At which biaxial strain in its plane does the band gap of GaTe (single layer) come to 1.447 eV, within 0.008 eV? Calculations with rev-vdW-DF2 in CP2K are used to answer this. The available settings were limited to -0.75, 0, +0.75 and +1.5 %.

With the setting at 0 %, the first result is 1.396 eV. The result lies below the target. To find out which way to move, the next run is made at -0.75 %, which gives 1.446 eV. This is within the tolerance, and the search ends after two runs.